## The pressure at which Be4I5Br3 (P1) reaches a given band gap

The runs below search for the pressure that gives Be4I5Br3 (P1) a band gap of 4.657 eV, allowing 0.020 eV either way. They were done with r2SCAN+rVV10 in VASP 6.6.1. All crystal structures in this set come from an earlier relaxation with r2SCAN+D3(BJ). The data set contains runs for 0, 0.5, 1 and 1.5 GPa, and for no other settings.

The search starts at 0 GPa, where the result is 4.693 eV. The first run used a setting at one end of the available range, and its value came out too high. Only settings on one side of it remain, so the next run uses 1 GPa. It gives 4.502 eV. With the target somewhere between the results at 0 GPa and 1 GPa, the next setting is 0.5 GPa, and the result is 4.606 eV. The search stops here without a setting that fits. The neighbouring settings 0 GPa and 0.5 GPa give results on both sides of 4.657 eV, but both are outside the tolerance. The closer of the two is 0 GPa, with 4.693 eV. A straight line between them suggests about 0.21 GPa as the point where the target would be met.